The question here is which biaxial strain in the (0001) plane gives Ni3Sb (P6_3/mmc) a minimum optical phonon frequency of 101.21 cm⁻¹, within 0.60 cm⁻¹. I calculated it with PBEsol in the unnamed code. I have 0, +0.5, +1 and +1.5 % to choose from when setting up runs, and nothing in between.

First run: 0 %, result 104.80 cm⁻¹. Since the starting setting was already an extreme one and the result was too high, I could only move in one direction. The next run, with +1 %, gives 98.13 cm⁻¹. The linear estimate from the last two points is about +0.54 %. I ran the closest available setting, +0.5 %, and got 101.46 cm⁻¹. This meets the target of 101.21 cm⁻¹ within the tolerance, and I stopped after three runs.